**Finding the share of Sb replaced by As that gives Mg3Sb2 (P-3m1) the desired volume per atom**

Calculations with r2SCAN in VASP were used to determine at which share of Sb replaced by As the volume per atom of Mg3Sb2 (P-3m1) comes to 26.1 Å³, within 0.3 Å³. Runs are available at 0, 25, 50, 75 and 100 % and at no other settings, which means the setting in question can only be one of these.

Starting at 100 %, the calculation gives 21.1 Å³.

The first run sat at one end of the available settings, and its value came out too low. That left settings on one side only, so the search moved to 75 %, which gave 22.5 Å³.

Drawing a straight line through the two most recent points puts the target at roughly 11 %, and the run at 0 %, the nearest available setting, yields 26.2 Å³.

Since the value is within the tolerance, the search ends at this run, having used three runs in total.